Goal: find which of 12 crystals that contain oxygen has a density of 5.236 g/cm³, within 0.200 g/cm³. We calculate the density one candidate at a time with LDA in CP2K 2026.2.

Known mean atomic mass values for the candidates:

| candidate | structure | mean atomic mass (u) |
|---|---|---|
| NaNO3 | R-3c | 17 |
| CuSnO2 | P4/nmm | 54 |
| AlGaO3 | I4/mcm | 29 |
| PbZrO3 | cubic perovskite | 69 |
| LaH3O3 | P6_3/m | 27 |
| NaCrO2 | R-3m | 27 |
| SiO2 | R32 | 20 |
| VO2 | P2_1/c | 28 |
| ScGaCu2O4 | P-3m1 | 38 |
| CaTi2PbO6 | P4mm | 44 |
| Al2O3 | R3m | 20 |
| Ga4O3 | P2_1/m | 47 |

Earlier work on crystals that contain oxygen suggests a rule of thumb: where the mean atomic mass is higher, the density is mostly higher too. We follow it here. We started with Ga4O3. Its density comes out at 6.087 g/cm³. Too high, so we chose ScGaCu2O4, with a lower mean atomic mass of 38 u. It gives 5.525 g/cm³. Drawing a straight line through the two latest points suggests a mean atomic mass near 33 u. So next is AlGaO3 (29 u): 5.279 g/cm³. Good enough. AlGaO3 comes out at 5.279 g/cm³, so we stop here after three runs.